To find the biaxial strain in its plane that brings the ionisation energy of InSe (single layer) to 6.609 eV within 0.007 eV, runs with PBE0@PBE in GPAW are made at several settings. The structures used here had been relaxed beforehand with PBE. Runs could be performed at 0, +1, +2 and +3 % and at no other settings.

Starting at +1 %, the value obtained is 6.704 eV.

Too high as it stands, the result leaves the direction open, so the next run is placed at +2 %. It gives 6.654 eV.

Drawing a straight line through the last two results puts the target near +2.9 %, so the next run is at +3 %, the closest setting available. It gives 6.611 eV.

Since this is within the tolerance of the target value, the search was complete after three runs.